Biaxial strain in the (0001) plane as a control parameter for the density of WSe2 (P6_3/mmc)

We want to find the biaxial strain in the (0001) plane at which WSe2 (P6_3/mmc) has a density of 8.75 g/cm³, to within 0.04 g/cm³. The calculations are done with MACE-MPA-0+D3(BJ) in MACE 0.3.16. No settings other than -3, -1.5, 0, +1.5 and +3 % can be used for a run.

The starting point is 0 %, with a result of 9.18 g/cm³. Known from physics: stretching a crystal usually lowers its density. With the current value too high, the search moves to +3 % and obtains 8.77 g/cm³. With 8.77 g/cm³ at +3 %, the target of 8.75 g/cm³ is reached. In total, two runs were needed.